We want to know the strain along [100] under uniaxial stress for which the volume per atom of W3MoS8 (Imm2) comes to 17.27 Å³ within 0.02 Å³. Calculations with PBE+D3(BJ), carried out in VASP, will tell us. For this task, the runs have been set up at -3, -2, -1 and 0 % and at no other settings.

We begin with a run at 0 %, which gives 17.38 Å³. Since the value is too high and stretching a crystal usually gives it more volume, there is no need to test settings on the other side. The next run, at -2 %, produces 17.14 Å³. The linear estimate based on the last two runs is about -0.9 %. Since -1 % is the nearest setting we have, we run there and find 17.26 Å³. Since the value now falls within the tolerance, no further runs are needed, and the search finishes after three runs.